**Ionisation energy of TiO2 (P4_2/mnm) as a function of thickness of a film with (100) faces**

At which thickness of a film with (100) faces does TiO2 (P4_2/mnm) have an ionisation energy of 8.0 eV, within 0.1 eV? To be answered by PBE calculations in VASP. Runs are available only at 4.6, 7, 9.3 and 11.6 Å.

Initial setting 9.3 Å, result 7.7 eV. To see which way to go from a value that is too low, run at 4.6 Å. It gives 8.0 eV. This is within the tolerance around the target of 8.0 eV, so the search ends here after two runs.